The question is which share of Zr replaced by Hf brings the formation energy of Zr2TeSO2 (P2_1) to -2.5055 eV/atom, within 0.0007 eV/atom. Calculations with LDA in VASP answer it. Runs are possible only at 0, 25, 50, 75 and 100 %.

Starting at 100 % yields -2.5147 eV/atom. The first setting lay at the edge of the range. The resulting value was too low. The search could only continue in one direction. It continued with 50 %. The value there is -2.5091 eV/atom.

The linear estimate from the last two runs is about 18 %. The closest setting on offer is 25 %. The result is -2.5069 eV/atom. Fitting a straight line to the last two points puts the target at about 9 %. The run at 0 %, the nearest option, gives -2.5032 eV/atom. The results for 0 % and 25 % straddle -2.5055 eV/atom. These settings are neighbours. Neither result is close enough. 25 % gives the nearest value, -2.5069 eV/atom. A straight line between the two results meets the target near 16 %.